We searched 12 films that contain tantalum for one with a surface energy of 3.294 J/m², within 0.090 J/m², computing the surface energy of each candidate in turn with r2SCAN in the unnamed code. Earlier calculations give the mean nearest-neighbour distance of each candidate, listed below.

<table>
<tr><th>candidate</th><th>crystal structure</th><th>film</th><th>mean nearest-neighbour distance (Å)</th></tr>
<tr><td>TaAsP(010)</td><td>C2/m</td><td>6.7 Å</td><td>2.4244</td></tr>
<tr><td>TaNbRu2(110)</td><td>P4/mmm</td><td>6.4 Å</td><td>2.6514</td></tr>
<tr><td>TaGaO4(001)</td><td>P2/c</td><td>5.0 Å</td><td>1.8571</td></tr>
<tr><td>LaTaSiGeO8(100)</td><td>I-4m2</td><td>6.9 Å</td><td>1.7743</td></tr>
<tr><td>TiTaSi2Ge2(100)</td><td>C2</td><td>6.4 Å</td><td>2.5637</td></tr>
<tr><td>TaNb5N6(10-10)</td><td>P-62m</td><td>4.4 Å</td><td>2.1121</td></tr>
<tr><td>TaInO4(001)</td><td>P2/c</td><td>7.8 Å</td><td>1.9310</td></tr>
<tr><td>Ta2N(11-20)</td><td>P-31m</td><td>5.3 Å</td><td>2.0746</td></tr>
<tr><td>LaTaO4(010)</td><td>C2/c</td><td>5.7 Å</td><td>1.9334</td></tr>
<tr><td>TaVC2(10-10)</td><td>R-3m</td><td>3.6 Å</td><td>2.0232</td></tr>
<tr><td>TaW(100)</td><td>Cmmm</td><td>11.1 Å</td><td>2.6990</td></tr>
<tr><td>TaNbP2(100)</td><td>Imm2</td><td>8.3 Å</td><td>2.4665</td></tr>
</table>

Among films that contain tantalum, a larger mean nearest-neighbour distance has mostly gone with a higher surface energy in earlier results, and this guides which candidate to try.

The search began with TaVC2(10-10), with a result of 2.862 J/m². This is too low, so we turned to a crystal with a larger mean nearest-neighbour distance: TaNb5N6(10-10), whose mean nearest-neighbour distance is 2.1121 Å, gives 3.208 J/m². The target, 3.294 J/m², is thus matched within the tolerance, and the search ends with this crystal after two runs.